At which biaxial strain in the (001) plane does the mean nearest-neighbour distance of TaNb3O8 (Pmmm) reach 2.0314 Å, within 0.0006 Å? This question is answered by calculations with MACE-MPA-0 in MACE 0.3.16. Runs are available at 0, +0.5, +1 and +1.5 % and at no other settings.

The first run, at 0 %, gives 2.0227 Å. The value obtained so far is too low. Since stretching a crystal usually moves its atoms apart, the next run uses +1 %, which gives 2.0315 Å.

This meets the target: at +1 %, the value is 2.0315 Å. Exactly 2.0314 Å would be expected at about +0.989 %, by interpolation between the runs.